For 12 crystals of space group Pm, the mean nearest-neighbour distance is calculated successively with PBEsol in VASP 6.6.1 until one is found with a value of 2.22 Å, within 0.02 Å. Each candidate's mean atomic mass has been determined previously and is shown below.

<table>
<tr><th>candidate</th><th>mean atomic mass (u)</th></tr>
<tr><td>Cd3Pd3Bi2</td><td>134.31</td></tr>
<tr><td>Ga3AlAs4</td><td>66.98</td></tr>
<tr><td>Ga3InAs4</td><td>77.96</td></tr>
<tr><td>Ta2W2Si7Ge</td><td>83.23</td></tr>
<tr><td>Ga7BP8</td><td>46.67</td></tr>
<tr><td>GaAl3As4</td><td>56.29</td></tr>
<tr><td>BaCaHf2O6</td><td>63.04</td></tr>
<tr><td>Si8Ge3C5</td><td>31.41</td></tr>
<tr><td>ZrTi3Si3Ge</td><td>48.96</td></tr>
<tr><td>Y2Sc3In3N8</td><td>48.07</td></tr>
<tr><td>MgMn2CdO4</td><td>38.82</td></tr>
<tr><td>Al2GaIn3Sb3As3</td><td>88.18</td></tr>
</table>

Earlier results for crystals of space group Pm show that those with a higher mean atomic mass mostly have a larger mean nearest-neighbour distance, and this tendency guides the choice of candidates.

For GaAl3As4, the first candidate, the mean nearest-neighbour distance is found to be 2.45 Å.

The value lies above the target. The next candidate is therefore Si8Ge3C5, with a lower mean atomic mass of 31.41 u, and its calculation yields 1.91 Å.

According to a straight line through the two most recent results, the target corresponds to a mean atomic mass of about 45.69 u. The candidate closest to this value is Ga7BP8, with 46.67 u, and it produces 2.23 Å.

The value lies within the tolerance of the target, and the crystal sought has been identified after three runs.